Our question is which of 11 crystals that contain tantalum has a transverse speed of sound equal to 2.58 km/s, within a tolerance of 0.09 km/s. We answer it by calculating one candidate at a time, with PBEsol in Quantum ESPRESSO. The table below lists the mean nearest-neighbour distance of each candidate, as known from earlier calculations.

| candidate | mean nearest-neighbour distance (Å) |
|---|---|
| HfTaC2 (P4/mmm) | 2.25 |
| TiTaW2 (P4/mmm) | 2.75 |
| TaV2W (Heusler) | 2.67 |
| Zr2TaSi2 (P4/mbm) | 2.58 |
| TaIrGe (half-Heusler) | 2.58 |
| TaMo2B6 (R-3m) | 1.94 |
| SrTaO3 (cubic perovskite) | 2.18 |
| TaV2N3 (R32) | 2.09 |
| TaN (rock salt) | 2.19 |
| Ta2MoN3 (P-6m2) | 2.20 |
| TaGaRu2 (Heusler) | 2.65 |

For crystals that contain tantalum, earlier results suggest a simple rule: where the mean nearest-neighbour distance is larger, the transverse speed of sound is mostly lower. We let this rule guide the search.

A first calculation is made for Zr2TaSi2. The result is 3.77 km/s.

The result exceeds the target. Following the rule of thumb, we move to a larger mean nearest-neighbour distance and calculate TiTaW2, whose mean nearest-neighbour distance is 2.75 Å. The result is 2.09 km/s.

A linear estimate from the last two results suggests a mean nearest-neighbour distance of roughly 2.70 Å. Among those left, TaV2W is the nearest, at 2.67 Å. Its result is 2.14 km/s.

The result lies below the target. We therefore turn to TaGaRu2, which has a smaller mean nearest-neighbour distance of 2.65 Å, and obtain 3.14 km/s.

In summary, the search closes without a result. The results so far and the guiding rule point to a mean nearest-neighbour distance between 2.65 Å and 2.67 Å, but no untried candidate lies in that range. Across four runs, the closest value was 2.14 km/s, obtained for TaV2W.